# Dependence of the volume per atom of CaHfAg2Sn4 (P4/mmm) on strain along [110] under uniaxial stress

This experiment determines, with PBEsol in VASP 6.6.1, the strain along [110] under uniaxial stress at which CaHfAg2Sn4 (P4/mmm) has a volume per atom within 0.008 Å³ of 21.777 Å³. No setting other than -1.5, -1, -0.5 and 0 % can be used in the runs.

At 0 % the first result is 21.924 Å³. The current result is too high. It is known that stretching a crystal usually gives it more volume, so the search moves to −0.5 %, where the value is 21.874 Å³. A straight line through the last two runs reaches the target at about −1.47 %. The nearest available setting is −1.5 %, which gives 21.773 Å³. That lies within the tolerance, and no further runs are needed.